### Screening films with (010) faces that contain tellurium by ionisation energy

The target is an ionisation energy of 5.07 eV, within 0.02 eV, among 8 films with (010) faces that contain tellurium. Each candidate's ionisation energy is calculated in turn with r2SCAN in VASP 6.6.1. The geometries come from a prior relaxation with PBEsol.

Below is the band gap of each candidate, taken from earlier calculations.

| candidate | crystal structure | film | band gap (eV) |
|---|---|---|---|
| Sn2Sb2Te5(010) | Cm | 12.4 Å | 0.5 |
| Sb2TeSeS(010) | P2_1/m | 8.1 Å | 1.4 |
| ZnCd3Te4(010) | Cm | 9.0 Å | 2.3 |
| IrSbTe(010) | Pca2_1 | 12.8 Å | 0.6 |
| Nb2Te3(010) | C2/m | 3.6 Å | 0.3 |
| CdHg2Te3(010) | – | 14 Å, Te at the surface | 0.9 |
| Pb3TeSe2(010) | P2_1/m | 4.4 Å | 1.7 |
| Ge2SnTe2Se(010) | Cm | 10.4 Å | 0.5 |

Earlier results for films with (010) faces that contain tellurium show that those with a larger band gap mostly have a higher ionisation energy. I used this to choose the candidates. Sn2Sb2Te5(010) comes first. The calculation gives 4.50 eV. Since the value is too low, the next choice is Sb2TeSeS(010), whose band gap is larger at 1.4 eV. The result is 5.16 eV. The value is too high, so a smaller band gap is needed. CdHg2Te3(010), at 0.9 eV, gives 5.24 eV. Against the rule of thumb, CdHg2Te3(010) moved the value away from the target. The band gap evidently does not decide alone. I continued from there. Since the value is too high, the next choice is IrSbTe(010), whose band gap is smaller at 0.6 eV. The result is 5.07 eV. This is the crystal I was looking for, so the search ends here.